We determine the pressure at which the change in volume per atom of TiCrP (P-62m) reaches -5.182 % within 0.300 %, using PET-MAD-S 1.6 calculations in UPET. We considered exclusively the values 5, 10, 15 and 20 GPa.

At 20 GPa, the initial calculation yields -9.061 %. With the first run at an extreme setting falling short of the target, the search continues only toward the remaining side. At 15 GPa, the value is -7.138 %. Linear estimation from the last two points suggests about 9.9 GPa, so 10 GPa is run next, yielding -5.008 %. This lies within the tolerance of the target, so the search ends after three runs.